The task is to find the strain along [11-20] under uniaxial stress at which the uniaxial stress of MgSnO3 (R32) reaches 4.84 GPa, within 0.50 GPa. We answer this with PBEsol calculations in VASP 6.6.1. The available settings are -2.4, -1.2, +1.2 and +2.4 %. Nothing in between can be computed.

Starting at +1.2 %, we obtain 2.51 GPa. We know that more stretching needs more tensile stress. With the current value too low, that points towards +2.4 %, and the run there gives 5.04 GPa. This value is close enough to the target, and we stop after two runs.